### A hunt through crystals that contain cadmium for a given formation energy

Can one of 10 crystals that contain cadmium reach a formation energy of -2.2769 eV/atom? A match within 0.0500 eV/atom counts. We test candidates one after another with PBEsol, run in Quantum ESPRESSO. Earlier calculations supply one number per candidate: its mean nearest-neighbour distance. The table gives these numbers.

```
candidate                  mean nearest-neighbour distance (Å)
AlCd2Pd (Pm)                                              2.65
CdGeH2O4 (Pm)                                             1.40
CdPtTeSe (P4/mmm)                                         2.77
LiCdAu6 (P4/mmm)                                          2.83
HfCdO3 (cubic perovskite)                                 2.20
Ga2CdS4 (spinel)                                          2.46
CdHgTeS (P3m1)                                            2.61
Cd3SnTe4 (P4/mmm)                                         2.99
Cd2Hg2SO3 (P4/mmm)                                        2.30
Al2CdPd (Heusler)                                         2.75
```

Among crystals that contain cadmium, a larger mean nearest-neighbour distance mostly goes with a higher formation energy, according to earlier results. The search uses this to pick the next candidate.

For Ga2CdS4, the first candidate, the formation energy is -0.6256 eV/atom. To bring the value down, we need a smaller mean nearest-neighbour distance. HfCdO3 has 2.20 Å and gives -2.2746 eV/atom. That is close enough to -2.2769 eV/atom. The search among the crystals ends here.